Search over pressure for a target lattice parameter b in Si7Ge (Cm)

Calculations with PBEsol in the unnamed code serve to locate the pressure at which Si7Ge (Cm) reaches a lattice parameter b of 3.842 Å, within 0.001 Å. Runs are possible at 0, 0.5, 1, 1.5 and 2 GPa only, so the answer has to be one of these settings.

At 0 GPa, the first run yields 3.863 Å. With the value too high, the choice of the next setting follows from the fact that pressure usually shortens the lattice parameters. It is 1 GPa, with a result of 3.849 Å. According to a straight line through the two latest runs, the target should be met near 1.50 GPa. The nearest setting, 1.5 GPa, gives 3.842 Å. Here the target of 3.842 Å is met within the tolerance, after three runs in total.

For reference, each run described above appears in the following table, in order of execution.

```
pressure (GPa)	b (Å)
0	3.863
1	3.849
1.5	3.842
```